# SnSiO4 (Cmmm): adjusting biaxial strain in the (010) plane to reach a set minimum direct gap

This search aimed to find the biaxial strain in the (010) plane that brings the minimum direct gap of SnSiO4 (Cmmm) to 1.85 eV, within 0.04 eV. All runs used PBEsol in GPAW 26.7.0. Only the settings -1.2, 0, +1.2 and +2.4 % were available for the runs.

A first run was made at 0 % and gave 2.14 eV.

Too high. With only one point the direction was unclear, so we ran a second calculation at −1.2 %, which gave 2.44 eV.

The last two runs, joined by a straight line, pointed to about +1.2 %. The next run was at +1.2 %, the nearest available setting, and gave 1.85 eV.

This was close enough to 1.85 eV, which ended the search after three runs.